It is to be found which of 12 antimony-doped crystals reaches a change in volume per atom of 2.697 % to within 0.100 %. For this, PBEsol calculations in VASP 6.6.1 are run on one candidate at a time.

Earlier calculations provide the distance to the site's neighbours of every candidate, as shown below.

| candidate | crystal structure | defect | mean distance to neighbours (Å) |
|---|---|---|---|
| Mg4TeS3 | P3m1 | Sb-doped, cell of 32 atoms | 2.729 |
| NaSi | C2/c | Sb-doped, cell of 32 atoms | 2.711 |
| Ru3PbO8 | C2/m | Sb-doped, cell of 24 atoms | 1.996 |
| Sn3TeSe2 | P-3m1 | Sb-doped, cell of 24 atoms | 3.044 |
| Si5Sn | I-4m2 | Sb-doped, cell of 30 atoms | 2.580 |
| NiPdSi | P-62m | Sb-doped, cell of 27 atoms | 2.490 |
| TiSi4C5 | R3m | Sb-doped, cell of 40 atoms | 2.075 |
| Sr2HfCrO6 | Fm-3m | Sb-doped, cell of 40 atoms | 1.946 |
| SiGe3Sn2 | P3m1 | Sb-doped, cell of 24 atoms | 2.653 |
| InSnBrO3 | Pmmm | Sb-doped, cell of 24 atoms | 2.084 |
| ZnCdTe2 | P3m1 | Sb-doped, cell of 36 atoms | 2.722 |
| TiSnS4 | Imma | Sb-doped, cell of 36 atoms | 2.565 |

In choosing candidates, use is made of earlier results for antimony-doped crystals, in which a smaller change in volume per atom was mostly found where the distance to the site's neighbours was larger.

A first calculation was made for Sb-doped Mg4TeS3, giving −0.328 %.

To bring the result up, a candidate with a smaller distance to the site's neighbours is needed. The next calculation is for Sb-doped Ru3PbO8, with a distance to the site's neighbours of 1.996 Å, and gives 2.122 %.

Since the result was too low, Sb-doped Sr2HfCrO6 was chosen next for its smaller distance to the site's neighbours of 1.946 Å. A value of 2.739 % was obtained.

The result matches the target, 2.697 %, and this crystal is accepted. The search is completed after three runs.